Using r2SCAN+rVV10 in VASP, we calculated the band gap for one candidate at a time in order to find which of 10 crystals of space group P3m1 that contain nitrogen reaches 1.5 eV within 0.1 eV. The geometries were taken from earlier relaxations performed with PBEsol. The following table gives the known mean atomic mass of each candidate.

```
candidate     mean atomic mass (u)
GaB2PN2                         25
Al2GaInN4                       37
Al2InN3                         35
TiAlN2                          26
ScGaInN3                        45
AlGaB2N4                        22
ZrNb4VN6                        50
AlGa4B3As4N4                    43
GaIn2SbN2                       75
InTlSbN                        114
```

In previous work on crystals of space group P3m1 that contain nitrogen, crystals with a higher mean atomic mass were found for the most part to have a smaller band gap. This observation informed the order in which candidates were examined.

The initial candidate was AlGa4B3As4N4, whose band gap came out at 0.0 eV. To raise the value, a candidate with a lower mean atomic mass was selected. AlGaB2N4, with 22 u, gave 3.3 eV. A straight line through the last two results places the target at a mean atomic mass of about 33 u. Of the remaining candidates, Al2InN3 (35 u) comes closest, and it gave 1.6 eV. The target is met by Al2InN3, with a value of 1.6 eV, after three runs.